Exercise: matching a bulk modulus within a set of crystals of space group P-3m1 that contain aluminium

Problem: which of 10 crystals of space group P-3m1 that contain aluminium has a bulk modulus of 97.72 GPa, within 4.00 GPa? The bulk modulus is calculated for one candidate at a time with PET-MAD-S 1.6 in UPET. The formation energy of each candidate is known from earlier calculations and is listed in the table below.

```
candidate   formation energy (eV/atom)
ScAl2Ru3                        -0.651
NbAl2Ru3                        -0.751
Al5Cu                            0.008
AlCu2Pt                         -0.147
Ti3Al2W3C4                      -0.532
TaAl5                           -0.039
HfTaAlC                         -0.692
TiAlMoC                         -0.511
Al2GaF9                         -3.536
Hf3TiAl2C2                      -0.786
```

Among crystals of space group P-3m1 that contain aluminium, earlier results show that the bulk modulus is mostly lower where the formation energy is higher. This rule guides the search. We begin with AlCu2Pt and obtain 150.22 GPa. To bring the result down, the search picks a crystal with a higher formation energy: Al5Cu (0.008 eV/atom). It gives 91.08 GPa. To bring the value up, the next candidate has a lower formation energy: TaAl5 (-0.039 eV/atom). It returns 113.93 GPa. In this exercise the search finds no crystal. The results so far, read with the guiding rule, narrow the formation energy of the wanted crystal to the range from -0.039 eV/atom to 0.008 eV/atom. No untried candidate has a value in that range. The best result, 91.08 GPa, belongs to Al5Cu.